# Screening films that contain magnesium by their work function

In this example we ask which of 16 films that contain magnesium has a work function of 3.903 eV, within 0.070 eV. The work function is calculated for one candidate at a time, using r2SCAN in the unnamed code.

The table below lists the mean nearest-neighbour distance of each candidate, as known from earlier calculations.

```
candidate           crystal structure                    film  mean nearest-neighbour distance (Å)
MgAl(11-20)                      R-3m                   9.2 Å                                 2.86
MgZnPd2(101)                        –  9 Å, Mg at the surface                                 2.60
Mg2Sc6O(111)                    Fm-3m                   5.2 Å                                 2.41
MgGa3Ni4(10-10)                  R-3m                   3.6 Å                                 2.36
MgNbPt2(110)                   P4/mmm                   6.1 Å                                 2.76
Mg4NiO5(100)                     C2/m                  17.1 Å                                 2.03
MgAl2Cu2(010)                       –  9 Å, Mg at the surface                                 2.55
Mg3Cu20Hg2P10(001)                  –  9 Å, Hg at the surface                                 2.30
Mg3ZnIn2(010)                   P-62m                  14.9 Å                                 2.96
Mg3Zn2O5(100)                    C2/m                   4.3 Å                                 1.88
MgSc(110)                   CsCl type                  10.1 Å                                 3.10
LiMgBi(110)              half-Heusler                  11.4 Å                                 2.80
YMgAg(10-10)                    P-62m                  19.6 Å                                 2.91
Ca2Mg3Cu20P10(001)                  –  9 Å, Ca at the surface                                 2.32
Li2Mg(100)                       Cmcm                   7.3 Å                                 2.81
MgHgS2(110)                    P4/mmm                  13.6 Å                                 2.64
```

Earlier results for films that contain magnesium show that those with a larger mean nearest-neighbour distance mostly have a smaller work function. We use this trend to guide our choice.

A first calculation is made for Mg3ZnIn2(010). The result is 3.649 eV.

Since the value is too low, the next candidate should have a smaller mean nearest-neighbour distance. We take LiMgBi(110) (2.80 Å) and find 3.101 eV.

This is a step in the wrong direction, although the rule of thumb suggested otherwise. The mean nearest-neighbour distance is clearly not all that counts, as the case of LiMgBi(110) shows. We are below the target, so we look for a smaller mean nearest-neighbour distance. The choice falls on MgGa3Ni4(10-10), with 2.36 Å, which gives 3.958 eV.

This crystal meets the target within the tolerance, which concludes the search.